# Screening crystals of three elements by longitudinal speed of sound

Among 13 crystals of three elements, one with a longitudinal speed of sound of 4.68 km/s (tolerance 0.20 km/s) is sought. Each candidate is calculated separately, r2SCAN in VASP. Candidates with their known mean atomic mass:

\begin{tabular}{lrr}
\hline
candidate & structure & mean atomic mass (u) \\
\hline
GaAl3As4 & Pm & 56.29 \\
Na3AgO & Pm-3m & 38.57 \\
CaGeO3 & cubic perovskite & 32.14 \\
Sc2AlN3 & Immm & 26.49 \\
BaNbO3 & cubic perovskite & 55.65 \\
Sc3PbC & Pm-3m & 70.82 \\
Cd4Te3S & Pmm2 & 108.06 \\
LuCuO3 & cubic perovskite & 57.30 \\
Mg2SnO4 & spinel & 33.05 \\
In4SbP3 & P-43m & 84.25 \\
KClO3 & R3m & 24.51 \\
Mg3Hg2Se5 & I-4m2 & 86.90 \\
AlRu2Mo & Heusler & 81.27 \\
\hline
\end{tabular}

In earlier results for crystals of three elements, mean atomic mass and longitudinal speed of sound mostly move in opposite directions: a higher mean atomic mass goes with a lower longitudinal speed of sound. The next candidate is chosen on that basis.

Starting with GaAl3As4: 5.74 km/s. Above target. Next is Sc3PbC, with a higher mean atomic mass of 70.82 u: 5.85 km/s. The result for Sc3PbC moved away from the target, against the rule of thumb. Mean atomic mass is not all that counts. The search continues. To bring the value down, Mg3Hg2Se5 is chosen for its higher mean atomic mass (86.90 u). Result: 3.69 km/s. Linear estimate: target near mean atomic mass 79.53 u. AlRu2Mo, at 81.27 u, is closest among those left and gives 6.39 km/s. Drawing a straight line through the last two results gives about 84.84 u for the mean atomic mass. Of those left, In4SbP3 (84.25 u) is nearest: 4.50 km/s. The result is close enough to 4.68 km/s, and the search ends with this crystal.